This search targets a lattice parameter c of 5.8902 Å, within 0.0200 Å, for Pt4Si3Ge (Pm), varying the share of Pt replaced by Ni. All runs use PBE in VASP. Runs can be performed at 0, 25, 50, 75 and 100 %, and at no other setting.

Starting at 100 %, the calculation returns 5.6922 Å. The first run used the extreme setting at one end of the available range, and its value was already too low. Only settings on one side of it could therefore raise the value, and the next run used 75 %, which gave 5.8299 Å. The last change moved toward the target but fell short, so the next run is at 50 %, further in the same direction. It gives 5.8906 Å. This is within the tolerance, and the search was stopped after three runs.